At which share of Pb replaced by P does the formation energy of KPb2 (cubic Laves) reach −0.02 eV/atom, within 0.02 eV/atom? Calculations with PBE in Quantum ESPRESSO answer this. The available settings are 0, 25, 50 and 75 %, and no others can be run.

The first run, at 50 %, gives −0.06 eV/atom. The value is too low. With only one run the direction is unknown, so the next run is at 25 %. It gives −0.12 eV/atom. Drawing a straight line through the last two results puts the target near 67 %. The next run is at 75 %, the nearest setting available, and gives 0.03 eV/atom. The target of −0.02 eV/atom falls between two neighbouring settings, 50 % and 75 %. Neither result is close enough. The closer of the two is 50 %, which gives −0.06 eV/atom. Drawing a straight line between the results, the target corresponds to about 61 %.

The following table gives each run in sequence, from first to last.

```
share replaced (%)  formation energy (eV/atom)
50                                       −0.06
25                                       −0.12
75                                        0.03
```